The aim is the strain along [100] under uniaxial stress at which the uniaxial stress of BaTiO3 (P4mm) comes to 2.1 GPa, within 0.2 GPa. The runs use r2SCAN in VASP 6.6.1. Calculations are available only at -1, -0.5, +0.5 and +1 %.

At +0.5 %, the first run yields 1.1 GPa. The value so far is too low. Since more stretching needs more tensile stress, the next run uses +1 %, which gives 2.2 GPa. This matches the target within the tolerance. The search ends here, after two runs.